Crystals of space group R-3m: search for a set Young's modulus

Among 10 crystals of space group R-3m, a crystal with a Young's modulus of 163.30 GPa, within 5.00 GPa, was sought. Candidates were calculated one after another with MACE-MPA-0 in MACE.

Before the search, the volume per atom of each candidate was known from earlier calculations. The values were these.

```json
[
  {"candidate": "TaNiSi4", "volume per atom (Å³)": 14.6},
  {"candidate": "Li2ScTaCo4", "volume per atom (Å³)": 13.0},
  {"candidate": "CaLaPO", "volume per atom (Å³)": 22.6},
  {"candidate": "YSc2Ga2N5", "volume per atom (Å³)": 11.3},
  {"candidate": "SrPbSe2", "volume per atom (Å³)": 31.0},
  {"candidate": "CaPbSe2", "volume per atom (Å³)": 28.5},
  {"candidate": "Ga4C3", "volume per atom (Å³)": 12.4},
  {"candidate": "TiSn3S8", "volume per atom (Å³)": 22.9},
  {"candidate": "MgAl2N2", "volume per atom (Å³)": 11.2},
  {"candidate": "MgPbSe2", "volume per atom (Å³)": 25.5}
]
```

Earlier results for crystals of space group R-3m had shown that those with a larger volume per atom mostly had a lower Young's modulus. This guided the choice of candidates.

Calculation began with Li2ScTaCo4, whose Young's modulus came out at 140.03 GPa. This was too low, so a crystal with a smaller volume per atom came next: MgAl2N2, with 11.2 Å³. It gave 191.74 GPa. A linear estimate through the last two results suggested a volume per atom near 12.2 Å³. The nearest remaining candidate, Ga4C3 at 12.4 Å³, yielded 162.55 GPa. This crystal met the tolerance, and the search stopped after three runs.